## Search over strain along [001] under uniaxial stress for a target mean nearest-neighbour distance in SrSi6N8 (Imm2)

At what strain along [001] under uniaxial stress does the mean nearest-neighbour distance of SrSi6N8 (Imm2) come to 1.780 Å, within 0.001 Å? To answer this, we ran calculations with PET-OMat-S in UPET at a sequence of settings. Our runs are restricted to -4.5, -3, -1.5 and 0 %, which means any answer must come from among these points.

The search opened with a run at 0 %, which gave 1.788 Å. The value obtained so far was too high, and since stretching a crystal usually moves its atoms apart, the search moved to -1.5 %, which gave 1.784 Å.

Drawing a straight line through the two most recent results puts the target near -3.0 %. We therefore chose -3 %, which is as close as the settings allow, and found 1.780 Å. Since this is within the tolerance, the search was complete.